Biaxial strain in the (001) plane needed for a given volume per atom of Ga3As2N (I-4m2)

For Ga3As2N (I-4m2), the biaxial strain in the (001) plane is adjusted until the volume per atom comes to 18.28 Å³, within 0.02 Å³. The volume per atom is calculated with LDA in SIESTA. Runs are available only at -0.8, 0, +0.8 and +1.6 %.

The first setting is 0 %. It gives 18.12 Å³.
So far the result is too low. Because stretching a crystal usually gives it more volume, the search moved to +0.8 %. That run gave 18.27 Å³.
This value lies close enough to the target of 18.28 Å³. The search is complete.